**Matching a required minimum direct gap within sheets that contain platinum**

Candidates are taken from 15 sheets that contain platinum and calculated one by one with VASP 6.6.1 at the r2SCAN level, until one has a minimum direct gap within 0.060 eV of 2.347 eV. For each candidate, the mean nearest-neighbour distance from earlier calculations is listed below.

| candidate | mean nearest-neighbour distance (Å) |
|---|---|
| Pt2SnTeSe3S2 | 2.49 |
| PtO2 | 2.04 |
| Zr2PtSe6 | 2.59 |
| PtSnSe3S | 2.50 |
| Pt2SnTe3SeS2 | 2.53 |
| HfPtTe2Se2 | 2.61 |
| PtMoTeSe3 | 2.51 |
| Pt2Se3S | 2.46 |
| ZrPtSe3S | 2.52 |
| PtAsF | 2.34 |
| Pt2SnS6 | 2.41 |
| Tl2Pt4Bi3Cl3 | 2.65 |
| PtSnSe4 | 2.55 |
| Pt2SnSe6 | 2.53 |
| HfPtSe3S | 2.51 |

In earlier results for sheets that contain platinum, mean nearest-neighbour distance and minimum direct gap mostly move in opposite directions: a larger mean nearest-neighbour distance means a smaller minimum direct gap. This informs which candidate is tried.

PtO2 is calculated first. Result: 2.514 eV. Since the value is above the target, PtAsF is chosen for its larger mean nearest-neighbour distance (2.34 Å). Result: 2.356 eV. This crystal is the one that was looked for.